## Mo (bcc): mean nearest-neighbour distance against biaxial strain in the (111) plane

For Mo (bcc), the mean nearest-neighbour distance depends on the biaxial strain in the (111) plane. Using r2SCAN-L in VASP 6.6.1, we search for the biaxial strain in the (111) plane that gives 2.692 Å, within 0.002 Å. Consider only -2.25, -1.5, -0.75 and 0 %, since runs at any other setting are not possible here.

Start with 0 %. The result is 2.738 Å.
With the value too high, the next setting is chosen on the side indicated by the fact that stretching a crystal usually moves its atoms apart. This is -0.75 %, and the result is 2.722 Å.
Drawing a straight line through the last two results puts the target near -2.16 %. The closest setting available is -2.25 %. It gives 2.691 Å.
The result is within the tolerance of the target value, so no further run is needed. The search took three runs.